Goal: find the biaxial strain in the (001) plane at which the in-plane stress of ZnSe (zinc blende) reaches -0.82 GPa, within 0.20 GPa. Calculations with Stillinger-Weber in LAMMPS answer this. Runs are possible only at -2, -1, +1 and +2 %.

First run at +1 % gives 0.94 GPa.

Next run: -1 %, chosen because the value is too high and more stretching needs more tensile stress. It gives -0.91 GPa.

The search ends with this run, as the result lies within the tolerance.

Between the runs, exactly -0.82 GPa corresponds to about -0.90 %.